Screening niobium-doped crystals that contain silicon by substitution energy

Using VASP 6.6.1 with r2SCAN, candidates from 10 niobium-doped crystals that contain silicon are calculated one by one until the substitution energy matches 0.21 eV within 0.03 eV. For each candidate, the distance to the site's neighbours was obtained in earlier calculations. The values are collected here.

| candidate | crystal structure | defect | mean distance to neighbours (Å) |
|---|---|---|---|
| Zr3SiO8 | Cmmm | Nb-doped, cell of 24 atoms | 2.08 |
| HfTi7Si8 | Pm | Nb-doped, cell of 32 atoms | 2.65 |
| TiSiC2 | P3m1 | Nb-doped, cell of 36 atoms | 2.03 |
| WMoSi3Ge | P4mm | Nb-doped, cell of 24 atoms | 2.65 |
| Ta2Si | I4/mcm | Nb-doped, cell of 24 atoms | 3.02 |
| CrSi2 | P6_222 | Nb-doped, cell of 27 atoms | 2.57 |
| CoSi2 | fluorite | Nb-doped, cell of 24 atoms | 2.35 |
| W2MoSi6 | C222 | Nb-doped, cell of 36 atoms | 2.63 |
| TaSiC2 | P3m1 | Nb-doped, cell of 36 atoms | 2.09 |
| Ti5Si3 | P6_3/mcm | Nb-doped, cell of 32 atoms | 2.63 |

To pick the next candidate, we use a trend seen in earlier results for niobium-doped crystals that contain silicon: a larger distance to the site's neighbours mostly comes with a lower substitution energy.

As a first candidate, Nb-doped Ta2Si gives -0.06 eV. Too low. A smaller distance to the site's neighbours is needed, so Nb-doped HfTi7Si8 (2.65 Å) is next, giving 0.23 eV. That is within the tolerance, so this crystal is the answer, found after two runs.